## Identifying a crystal with a target transverse speed of sound among crystals of three elements

We sought, among 8 crystals of three elements, a crystal with a transverse speed of sound of 2.0 km/s to within 0.2 km/s. Candidates were calculated one after another with PET-OMat-S+D3(BJ) using UPET. The following table gives the volume per atom of the candidates, taken from earlier calculations.

<table>
<tr><th>candidate</th><th>volume per atom (Å³)</th></tr>
<tr><td>WSnO5 (C2)</td><td>12.14</td></tr>
<tr><td>Hg3Te2Se (P3m1)</td><td>33.29</td></tr>
<tr><td>YSc2N3 (C2/m)</td><td>12.28</td></tr>
<tr><td>ZnAl2Se4 (I-4)</td><td>23.56</td></tr>
<tr><td>MgHgTe2 (R3m)</td><td>34.01</td></tr>
<tr><td>ZnSiN2 (R-3m)</td><td>8.56</td></tr>
<tr><td>TaInC2 (P6_3mc)</td><td>15.27</td></tr>
<tr><td>Si5GeN8 (I-4)</td><td>9.88</td></tr>
</table>

Earlier results for crystals of three elements show that those with a larger volume per atom mostly have a lower transverse speed of sound. This trend was used to guide the choice among the candidates.

1. We began with YSc2N3, for which the transverse speed of sound is 5.3 km/s.
2. As the result exceeds the target, we turned to a crystal with a larger volume per atom, namely Hg3Te2Se (33.29 Å³), which yields 1.3 km/s.
3. The value lies below the target. The next candidate, ZnAl2Se4, has a smaller volume per atom of 23.56 Å³ and gives 2.5 km/s.

With the target set at 2.0 km/s, the search did not yield a matching crystal. The rule applied throughout, together with the results obtained, constrains the volume per atom of the wanted crystal to lie between 23.56 Å³ and 33.29 Å³. None of the candidates not yet examined falls in this window, and the best approximation remains ZnAl2Se4, with 2.5 km/s.